Which biaxial strain in the (11-20) plane gives the wanted strain normal to the plane for Mg2ZnO3 (P-3m1)

Target: a strain normal to the plane of −0.258 % for Mg2ZnO3 (P-3m1), within 0.050 %. I vary the biaxial strain in the (11-20) plane and calculate with PET-MAD-S 1.6, using UPET. I have no settings other than -1, -0.5, +0.5 and +1 % to work with.

At +1 % the result is −0.507 %.
I need to correct a value that is too low. Given that a crystal that is stretched in a plane usually gets thinner across it, the setting to try is −0.5 %. It yields 0.266 %.
Drawing a straight line through the last two results, I expect the target at about +0.52 %. At +0.5 %, the nearest setting, the result is −0.259 %.
That is within the tolerance, so I stop here.